**Selection of a crystal by lattice parameter a from crystals of space group R3m that contain carbon**

The search concerns 8 crystals of space group R3m that contain carbon, of which one with a lattice parameter a of 3.3263 Å (within 0.0400 Å) is wanted. Each lattice parameter a is calculated separately with PBE+D3(BJ) in CP2K.

Values of the mean atomic mass are known for all candidates and are summarised below.

\begin{tabular}{lr}
\hline
candidate & mean atomic mass (u) \\
\hline
GeSnSeC & 70.6 \\
Si2GeC & 35.2 \\
GeSnCO & 54.8 \\
SiC & 20.0 \\
GeSnPbC & 102.6 \\
Si5C3 & 22.1 \\
GeSnCS & 58.9 \\
Si3C & 24.1 \\
\hline
\end{tabular}

It is known from earlier results for crystals of space group R3m that contain carbon that the lattice parameter a is mostly larger when the mean atomic mass is higher. The search is directed accordingly.

The first candidate is Si2GeC, for which a lattice parameter a of 3.5248 Å is obtained. The value lies above the target. The next candidate, Si3C, has a lower mean atomic mass (24.1 u) and yields 3.3342 Å. The target is met by this crystal, so no further candidates are examined.